# Matching a target effective electron mass within crystals of space group P2/c

Problem: from 10 crystals of space group P2/c, find a crystal with an effective electron mass of 0.353 mₑ (tolerance 0.070 mₑ). The effective electron mass is computed with PBE in VASP 6.6.1 for one candidate at a time.

Earlier calculations have already determined the minimum direct gap of each candidate. These values are listed here.

| candidate | minimum direct gap (eV) |
|---|---|
| HfGeO4 | 3.83 |
| SiGeO4 | 2.91 |
| Cd2SO4 | 2.41 |
| ZnTeO4 | 0.93 |
| ZrTiO4 | 2.80 |
| LuNbO4 | 3.61 |
| ZnSeO4 | 0.70 |
| YTaO4 | 4.38 |
| ZrHfO4 | 4.18 |
| TaInO4 | 3.70 |

For crystals of space group P2/c, earlier results indicate that a larger minimum direct gap mostly goes with a larger effective electron mass. The search uses this relation. The first candidate is ZnTeO4. Its effective electron mass comes out as 0.215 mₑ. Since the value falls short of the target, we turn to a crystal with a larger minimum direct gap, Cd2SO4 (2.41 eV). Its result is 0.365 mₑ. With a result this close to 0.353 mₑ, this crystal is the one looked for, and the search is complete.